The task is to find the share of P replaced by N at which the shear modulus of ZrP (rock salt) reaches 106.2 GPa, within 4.0 GPa. This is answered by calculations with PET-OMAD-S in UPET. Calculations can be carried out only at the following settings: 0, 25, 75 and 100 %.

The initial calculation at 100 % yields 134.1 GPa. The first run, at the extreme setting, gave a value that was too high, which leaves only one direction open. The run at 75 % comes next and yields 104.5 GPa.

This lies within the tolerance of the target value, and no further runs are needed. Interpolated between the runs, the value 106.2 GPa itself lies at about 76.4 %.